The question is at which biaxial strain in the (001) plane the maximum atomic spin moment of VMnAl2B2 (Amm2) reaches 0.890 μB, within 0.020 μB. I answered it with PBEsol calculations in GPAW. Only the following settings are available for the runs: -1, 0, +1 and +2 %.

The first run, at 0 %, gives 0.773 μB. This falls short of the target. To find out which way to move, the next run is at -1 %, and it comes out at 0.692 μB. The linear estimate through the last two runs is about +1.4 %. Running the nearest setting, +1 %, gives 0.889 μB. That is within the tolerance, so the search stops here.

Here is the full list of runs, in the order I ran them:

| strain (%) | max. spin moment of an atom (μB) |
|---|---|
| 0 | 0.773 |
| -1 | 0.692 |
| 1 | 0.889 |